The question here is at which strain along [001] under uniaxial stress the mean nearest-neighbour distance of MoSi2 (I4/mmm) reaches 2.5411 Å, within 0.0050 Å. We answer it with PET-MAD-S 1.6 calculations in UPET. Runs can only be done at the following settings: -2.4, -1.2, 0, +1.2 and +2.4 %.

Our first run is at 0 %, with a result of 2.5705 Å.

We know that stretching a crystal usually moves its atoms apart. With the current value too high, that points toward −1.2 %, which comes out at 2.5428 Å. With that, the result is inside the tolerance and no further runs are needed.